### Control of the lattice parameter a of LaYAl2O6 (I-42m) through the share of Al replaced by Sc

The aim was a lattice parameter a of 5.5374 Å for LaYAl2O6 (I-42m), within 0.0200 Å, by varying the share of Al replaced by Sc. Calculations used MACE-MPA-0+D3(BJ) in MACE 0.3.16. Only 0, 25, 50, 75 and 100 % are available as settings for the runs.

A first calculation at 50 % yields 5.4604 Å. This is too low. To find the direction, we made a second run at 75 %, which gives 5.5398 Å. The result is close enough to 5.5374 Å, so no further runs were needed. From interpolation between the runs, we estimate that 5.5374 Å is met exactly at about 74.2 %.